### Finding a chosen transverse speed of sound among crystals of space group R-3m

Which of 12 crystals of space group R-3m has a transverse speed of sound of 3.82 km/s, within 0.07 km/s? The transverse speed of sound is calculated for one candidate at a time. The calculations use PET-OMat-S in UPET 0.3.1. For each candidate, the volume per atom has already been calculated. The values are collected below.

```
candidate,volume per atom (Å³)
Cs2ZrZn3F12,17.91
Ta4VC5,10.81
Ta2Nb3N5,11.00
LaNbC2,14.80
Ge8Te4SeS3,23.86
YSc4N5,12.15
CuPTe2,21.97
Hf2SiC,15.65
Ti3Co4Pt,12.93
Ti3Co4Ag,13.19
TaNiSi4,14.97
CoNi2Ru,11.77
```

For crystals of space group R-3m, earlier results link two properties. When the volume per atom is larger, the transverse speed of sound is mostly lower. The search follows this trend. The first calculation is for Ti3Co4Ag. It gives a transverse speed of sound of 2.56 km/s. The value is too low. The next crystal, Ta4VC5, has a smaller volume per atom: 10.81 Å³. It gives 3.78 km/s. The search ends with Ta4VC5. Its value of 3.78 km/s meets the target.